At which share of N replaced by As does the distance to the site's neighbours of HfTiN2 (P4/mmm) come to 2.4084 Å, within 0.0060 Å? Calculations with PBEsol, run in Quantum ESPRESSO, are used to find out. Results can only be obtained for 0, 5, 12.5 and 25 %.

At 12.5 %, the first calculation gives 2.4205 Å.

This lies above the target. To establish the direction, a second run is carried out at 0 %, which gives 2.1876 Å.

With the target between the values found at 0 % and 12.5 %, the next run is made at 5 %, giving 2.4050 Å.

The result is within the tolerance, and no further runs are needed.

An interpolation between the runs puts the point of exactly 2.4084 Å at roughly 6.65 %.